### Finding the thickness of a film with (100) faces that gives Cu2As (P4/nmm) a chosen density of states near the Fermi level

For Cu2As (P4/nmm) I look for the thickness of a film with (100) faces at which the density of states near the Fermi level comes to 0.865 states/eV per atom, within 0.030 states/eV per atom, using r2SCAN calculations in GPAW 26.7.0. The runs I have available cover 3.8, 5.6, 7.5 and 9.4 Å and nothing in between.

At 7.5 Å I obtain 0.508 states/eV per atom. So far the result is too low, but one point alone does not show the direction. At 9.4 Å I obtain 0.300 states/eV per atom. Wrong direction, then. At 3.8 Å, on the other side, the result is 0.879 states/eV per atom. That is within the tolerance, so I stop here.